# Biaxial strain in the (001) plane required for a target mean nearest-neighbour distance of MgCl2 (rutile)

Target: a mean nearest-neighbour distance of 2.511 Å for MgCl2 (rutile), within 0.001 Å, set by biaxial strain in the (001) plane. Runs use MACE-MPA-0 in MACE. Runs can be performed at -2, -1, 0, +1 and +2 % and at no other setting.

The search begins at 0 %, giving 2.501 Å. The result falls short of the target, and one run cannot show the way, so a run at −2 % follows. It yields 2.511 Å. This meets the target within the tolerance, and no further runs are needed.